To find the pressure at which TaNbO5 (I4mm) had a density of 4.57 g/cm³, within 0.01 g/cm³, a series of PET-OMat-S calculations was run in UPET. Only the settings 0, 2, 4, 6 and 8 GPa were available for the runs.

A first run was made at 0 GPa and gave 4.31 g/cm³.

Because pressure raises the density, and the value obtained so far was too low, the appropriate next setting was 4 GPa. It gave 4.43 g/cm³.

A linear estimate from the last two runs put the target at about 8.7 GPa, so the next run was made at the nearest available setting, 8 GPa. It gave 4.56 g/cm³.

Since this fell within the tolerance, the search stopped after three runs.